**Search for the share of Sn replaced by Ge at which Sn2O3 (R-3) reaches a target refractive index at 589 nm**

Sought: the share of Sn replaced by Ge at which Sn2O3 (R-3) has a refractive index at 589 nm of 2.122, within 0.006. Calculated with r2SCAN+rVV10 (shifted to the HSE06 gap) in VASP. No settings other than 0, 25, 50, 75 and 100 % are available for runs.

Starting at 50 % gives 2.091.

Too low. With one run the direction is unknown, so a second run is made at 75 %: 2.064.

A linear estimate through the last two results gives about 21 %. Nearest available is 25 %: 2.119.

The result is within the tolerance, and the search stops.